The question here is at which biaxial strain in the (001) plane the mean nearest-neighbour distance of BaSrTiSnO6 (F-43m) reaches 2.08 Å, within 0.01 Å, and calculations with LDA in the unnamed code are used to answer it. At our disposal are runs at the settings -4.5, -3, -1.5 and 0 % and at no others, and it is within this set that the answer has to be found.

The search opens with a run at 0 %, which gives 2.12 Å.

It is known that stretching a crystal usually moves its atoms apart. With the current value too high, this fixes the side on which the search must continue, and the run with -3 % returned 2.08 Å. This meets the target 2.08 Å within the tolerance, which concludes the search after two runs.